## Searching crystals that contain arsenic for a wanted Debye temperature

The task is to find, among 15 crystals that contain arsenic, a crystal with a Debye temperature of 302 K give or take 10 K. We work through the candidates one by one, using PET-OMAD-S in UPET.

For each candidate, the mean nearest-neighbour distance is already known from earlier calculations. The values are collected in the following table.

| candidate | structure | mean nearest-neighbour distance (Å) |
|---|---|---|
| Li3As | P6_3/mmc | 2.53 |
| CdHgAs2P2 | C2 | 2.41 |
| Ga3AsP2 | Imm2 | 2.37 |
| Al2Ga2InAs5 | Imm2 | 2.48 |
| FeAsS | P2_1/c | 2.23 |
| Al2GaSbAs2 | I-4m2 | 2.51 |
| Al2B4Sb2As3P | Cm | 2.16 |
| Ga5AsP2N2 | R3m | 2.13 |
| In3SbAs2 | I-4m2 | 2.68 |
| GaInAs2 | R3m | 2.50 |
| Al2InBiAs2 | P3m1 | 2.56 |
| CdPbAs2 | Aem2 | 2.64 |
| Al4SbAs2P | Cm | 2.44 |
| Mg4Ag4SbAs3 | P-43m | 2.70 |
| Al2Ga5Bi3As4 | R3m | 2.53 |

Earlier results for crystals that contain arsenic show that those with a larger mean nearest-neighbour distance mostly have a lower Debye temperature. We use this to guide the choice among the candidates.

The search opens with CdPbAs2, whose calculated Debye temperature is 172 K. That is too low, so next we take a crystal with a smaller mean nearest-neighbour distance: Al4SbAs2P, whose mean nearest-neighbour distance is 2.44 Å. It gives 355 K. Drawing a straight line through the last two results, we expect the target near a mean nearest-neighbour distance of 2.50 Å. The closest remaining candidate is GaInAs2, at 2.50 Å, which gives 260 K. A linear estimate from the last two results suggests a mean nearest-neighbour distance of roughly 2.47 Å. Al2Ga2InAs5, with 2.48 Å, is the nearest candidate left, and its result is 302 K. This is the crystal that meets the target, found after four runs.